At what strain along [100] under uniaxial stress does the volume per atom of Si5Ge4C5 (Cm) reach 13.76 Å³, within 0.01 Å³? Calculations with PET-OMat-S in UPET were used to find out. Calculations are available only at the following settings: -3.6, -2.4, -1.2 and 0 %.

At 0 %, the starting point, the result is 13.85 Å³.
The value so far is too high. Since stretching a crystal usually gives it more volume, the next setting to try is -1.2 %, which gives 13.81 Å³.
A straight line through the last two runs reaches the target at about -2.7 %. The nearest available setting is -2.4 %, which gives 13.76 Å³.
This is within the tolerance of the target, so the search stops here after three runs.